In this example we wanted to know at which pressure the band gap of CdS (zinc blende) reached 2.088 eV, within 0.010 eV. We answered this with G0W0@PBE calculations in VASP 6.6.1. All structures had been relaxed with PBEsol before we ran the calculations described here. We could only run calculations at 0, 2, 4 and 8 GPa, so we limited the search to these settings.

We began with a run at 8 GPa, which gave 2.204 eV. We had started at one end of the range, and the result there was already too high. Because no setting lay further out on that side, the search could only continue in the other direction. The next run used 2 GPa and returned 2.024 eV. A straight line through the last two runs reached the target at about 4.1 GPa. The nearest setting available was 4 GPa, which gave 2.093 eV. That was close enough, and the search ended here.